**Search among crystals of two elements for a chosen band gap**

Question: which of 11 crystals of two elements has a band gap of 8.01 eV, within 0.20 eV? Method: PBEsol in FLEUR, one candidate per run. Before these calculations, each structure had been relaxed with r2SCAN.

For all candidates, the mean atomic mass is known in advance. It is listed here.

| candidate | mean atomic mass (u) |
|---|---|
| PtRu2 (C2/m) | 132.41 |
| Al2O3 (R3m) | 20.39 |
| AlSb (P4_2/mnm) | 74.37 |
| AlSe (rock salt) | 52.98 |
| LiF (CsCl type) | 12.97 |
| TiS (NiAs type) | 39.96 |
| SiSn (P6_3mc) | 73.40 |
| K3P (P6_3/mmc) | 37.07 |
| YOs2 (P6_3/mmc) | 156.46 |
| SrO2 (Cmcm) | 39.87 |
| WB (I4_1/amd) | 97.33 |

Among crystals of two elements, those with a higher mean atomic mass mostly have a smaller band gap. The search uses this as a guide.

First candidate: AlSb, with a band gap of 0.73 eV. Too low. LiF is chosen next for its lower mean atomic mass of 12.97 u. The result is 7.90 eV. The crystal meets the target. No further candidates are needed.